rev-vdW-DF2 calculations in VASP 6.6.1 locate the strain along [11-20] under uniaxial stress that gives BN (P6_3/mmc) a minimum direct gap of 3.475 eV, within 0.004 eV. We can run calculations only at -1.6, -0.8, 0, +0.8 and +1.6 %.

The search begins at −1.6 %, which gives 3.561 eV. The search opens at the extreme end of the range, and the result there is too high. That leaves settings on one side only. We run 0 % next and obtain 3.521 eV.

The linear estimate from the last two runs puts the target near +1.84 %. We run the closest setting, +1.6 %, and get 3.476 eV. That meets the target of 3.475 eV within the tolerance, and the search stops.